I have 8 crystals of space group P4/mmm that contain oxygen to choose from, and I want one with a transverse speed of sound of 3.674 km/s within 0.070 km/s. I compute the transverse speed of sound for one candidate at a time, with PET-OMat-S in UPET.

The table below gives the mean nearest-neighbour distance of each candidate, as known from earlier calculations.

| candidate | mean nearest-neighbour distance (Å) |
|---|---|
| Ca2TiMnO6 | 2.062 |
| Ba2TiTaO6 | 2.188 |
| Sr2TiNbO6 | 2.151 |
| TiTaPb2O6 | 2.157 |
| Ba2TaFeO6 | 2.169 |
| CdSnSeO2 | 2.328 |
| LaVSO2 | 2.259 |
| W2MoO9 | 1.920 |

I used a trend from earlier results for crystals of space group P4/mmm that contain oxygen. Those with a larger mean nearest-neighbour distance mostly have a lower transverse speed of sound. Starting with Ca2TiMnO6, I get 5.017 km/s for the transverse speed of sound. Above target, so the next candidate is LaVSO2, with a larger mean nearest-neighbour distance of 2.259 Å. It gives 3.148 km/s. A straight line through the last two results puts the target at a mean nearest-neighbour distance of about 2.204 Å. Of the remaining candidates, Ba2TiTaO6 comes nearest (2.188 Å), and it gives 3.646 km/s. This is the crystal I was looking for, so the search ends after three runs.